## Setting the volume per atom of Zr3C2 (P6_3/mmc) by variation of pressure

The aim is to find the pressure that brings the volume per atom of Zr3C2 (P6_3/mmc) to 14.3 Å³, within a tolerance of 0.1 Å³. The calculations are carried out with LDA in CP2K. The accessible settings are limited to 0, 2, 4 and 8 GPa, and the answer is therefore confined to these values.

Starting at 0 GPa, the calculation yielded 15.1 Å³.

The present result is too high, and because pressure lowers the volume per atom, the appropriate side of the range is clear. The next run, at 4 GPa, returned 14.7 Å³.

According to a linear estimate based on the last two runs, the target lies at about 8.0 GPa. The nearest possible setting is 8 GPa, and it gave 14.3 Å³.

The run at 8 GPa gives 14.3 Å³, which satisfies the target. This concludes the search, which required three runs.

The runs described above are listed below in the order in which they were carried out.

```
pressure (GPa)  volume per atom (Å³)
0                               15.1
4                               14.7
8                               14.3
```